### Mean nearest-neighbour distance of VClO (Pmmn) as a function of biaxial strain in the (001) plane

We seek the biaxial strain in the (001) plane at which VClO (Pmmn) has a mean nearest-neighbour distance of 2.0998 Å, to within 0.0010 Å. The mean nearest-neighbour distance is calculated with r2SCAN+D3(BJ) using the unnamed plane-wave code. Consider only 0, +0.75, +1.5 and +2.25 %, since runs at any other setting are not possible here.

We begin at 0 % and obtain 2.0939 Å.

The value so far is too low. Since stretching a crystal usually moves its atoms apart, the next setting is +0.75 %. It gives 2.1005 Å.

The tolerance is satisfied, and the search is complete.